**Finding the strain along [001] under uniaxial stress at which Tl2CdGeTe4 (I-42m) reaches the wanted uniaxial stress**

To see where the uniaxial stress of Tl2CdGeTe4 (I-42m) comes to −0.9 GPa within 0.1 GPa, I varied the strain along [001] under uniaxial stress and calculated each case with PBEsol in VASP 6.6.1. The settings available to me are -2, -1, +1 and +2 %, and nothing in between.

Starting at −1 %, I got a value of −0.5 GPa.

The last result was too high, and since more stretching needs more tensile stress, −2 % was the sensible next setting. That run gave −0.9 GPa.

That falls within the tolerance, so I did not need further runs. It took two runs in all.